Goal: a lattice parameter a of 7.0120 Å for ZnHgS2 (Cm), within 0.0010 Å, by adjusting the share of Hg replaced by Cd. All runs use PBE in SIESTA. The available settings are 0, 33.3, 66.7 and 100 %. I cannot run the calculation at any other value.

The first run, at 100 %, gives 6.9932 Å. Because the first run, at the end of the range, gave a value that was too low, I could only move in one direction. I chose 66.7 % and obtained 6.9987 Å.

That moved toward the target without reaching it. I continue in the same direction to 0 % and get 7.0126 Å. The value is within the tolerance, which completes the search in three runs.

All runs described so far are summarized below, listed in the order they were made.

```
share replaced (%)   a (Å)
100                 6.9932
66.7                6.9987
0                   7.0126
```